# Which of the crystals that contain tungsten has the maximum zone-centre phonon frequency without LO shift we need

Which of these 10 crystals that contain tungsten has a maximum zone-centre phonon frequency without LO shift of 1078.4 cm⁻¹, to within 30.0 cm⁻¹? We work through them one at a time with HSE06 in the unnamed plane-wave code. Below is the mean atomic mass of each candidate, known before the search starts.

<table>
<tr><th>candidate</th><th>mean atomic mass (u)</th></tr>
<tr><td>TaAl10W (P312)</td><td>52.88</td></tr>
<tr><td>Pt2W (I4/mmm)</td><td>191.33</td></tr>
<tr><td>WMoSe6 (P4/n)</td><td>94.20</td></tr>
<tr><td>WMoSi2C4 (P3m1)</td><td>48.00</td></tr>
<tr><td>WMoO6 (P4/n)</td><td>46.97</td></tr>
<tr><td>WMoS6 (P4/n)</td><td>59.02</td></tr>
<tr><td>NbWMo2 (F-43m)</td><td>117.16</td></tr>
<tr><td>ZnWN2 (P6_3/mmc)</td><td>69.31</td></tr>
<tr><td>W2SO5 (P4mm)</td><td>59.97</td></tr>
<tr><td>WO3 (ReO3 type)</td><td>57.96</td></tr>
</table>

A useful guide for crystals that contain tungsten: in earlier results, a higher mean atomic mass mostly came with a lower maximum zone-centre phonon frequency without LO shift. We choose candidates with this in mind.

We start with TaAl10W, which gives 401.1 cm⁻¹. Too low. The next candidate is WMoO6, with a lower mean atomic mass of 46.97 u, and it gives 1089.9 cm⁻¹. That meets the target of 1078.4 cm⁻¹ within the tolerance, and the search stops here.